**Biaxial strain in the (0001) plane needed for a target band gap in HfS2 (CdI2 type)**

Task: find the biaxial strain in the (0001) plane at which the band gap of HfS2 (CdI2 type) reaches 0.92 eV, within 0.02 eV. Calculations with PBE+D3(BJ) in GPAW. Runs are available only at -3, -1.5, 0, +1.5 and +3 %.

First run at 0 % gives 0.83 eV. Low by more than the tolerance. Second point at −3 %: 0.55 eV.

Estimate by straight line: +1.0 %. Next run at +1.5 %: 0.91 eV. The result is close enough to 0.92 eV. Search ends.

For reference, the runs in the order performed:

| strain (%) | band gap (eV) |
|---|---|
| 0 | 0.83 |
| −3 | 0.55 |
| 1.5 | 0.91 |